# Search of crystals that contain carbon for a crystal of given density

I search 13 crystals that contain carbon for a density of 9.13 g/cm³ ± 0.30 g/cm³, calculating one candidate after another with PBE in VASP.

For guidance, here is the mean atomic mass of each candidate, known beforehand.

| candidate | mean atomic mass (u) |
|---|---|
| Ti2CdC (P6_3/mmc) | 55.0 |
| Hf2TaVC2 (Cm) | 102.1 |
| Mn6InGeC2 (P4/mmm) | 54.1 |
| NbWSiC (P4/mmm) | 79.2 |
| ZrHf3C2N2 (P4mm) | 84.8 |
| HfCrCN (P4/mmm) | 64.1 |
| Cu4SiCO6 (C2) | 32.5 |
| Ge4SnC3 (P3m1) | 55.7 |
| SrAu4TeC (R3m) | 145.0 |
| MgZrSeC (P3m1) | 51.6 |
| Hf2CN (C2/m) | 95.7 |
| TaVC2 (P-6) | 64.0 |
| Hf3Nb3Al2C4 (P-3m1) | 76.3 |

For crystals that contain carbon, earlier results show mean atomic mass and density mostly rising together: a higher mean atomic mass usually means a higher density. I pick candidates accordingly.

First, Ti2CdC: 6.03 g/cm³. Too low. I pick NbWSiC, with a higher mean atomic mass of 79.2 u, and get 9.63 g/cm³. A straight line through the last two results puts the target at a mean atomic mass of about 75.8 u. Of those left, Hf3Nb3Al2C4 comes nearest (76.3 u), and it gives 8.79 g/cm³. The search closes without a hit. Aiming at 9.13 g/cm³, I expected the wanted mean atomic mass to fall between 76.3 u and 79.2 u, following the results so far and the search rule. No candidate left untried falls in that range. My closest result was 8.79 g/cm³, for Hf3Nb3Al2C4.